Out of 13 crystals of two elements, we wanted the one whose minimum direct gap is 4.157 eV, give or take 0.200 eV. Each candidate was calculated in turn with r2SCAN+D3(BJ), using the unnamed code. From earlier calculations, the mean nearest-neighbour distance of each candidate is already known:

```
candidate  structure  mean nearest-neighbour distance (Å)
TiO2          P3_221                                1.806
CO              Pnma                                1.127
RuP3             P-1                                2.219
MoSe2       P6_3/mmc                                2.525
BiBr            C2/m                                2.940
SnS2        P6_3/mmc                                2.610
InP         wurtzite                                2.544
C11F7           C2/m                                1.324
InS              R3m                                2.521
CF4             C2/c                                1.324
La2O3           Ia-3                                2.413
GaSe           P-6m2                                2.443
MgSe       rock salt                                2.717
```

Among crystals of two elements, a larger mean nearest-neighbour distance has mostly gone with a smaller minimum direct gap in earlier results. I used that to guide the choice.

Starting with GaSe, the calculated minimum direct gap is 1.463 eV. Too low, so the next choice is a crystal whose mean nearest-neighbour distance is smaller. That is TiO2, at 1.806 Å, and it comes out at 4.033 eV. That is close enough to 4.157 eV, so the search stops with this crystal.